## Solving for share of Se replaced by Sb: the lattice parameter a of Se (P3_221)

The task: find the share of Se replaced by Sb at which Se (P3_221) has a lattice parameter a of 4.18 Å, to within 0.01 Å. We compute with PET-OMat-S+D3(BJ) in UPET. The set of possible settings consists of 0, 3.7, 5.56 and 11.11 % and nothing in between.

The search begins at 5.56 %, which gives 4.11 Å. The value is too low. A single run cannot show the direction, so a second run at 3.7 % follows and gives 4.15 Å. We continue in the same direction to 0 % and get 4.18 Å. This matches the target 4.18 Å within the tolerance, so no further run is needed. The search uses three runs.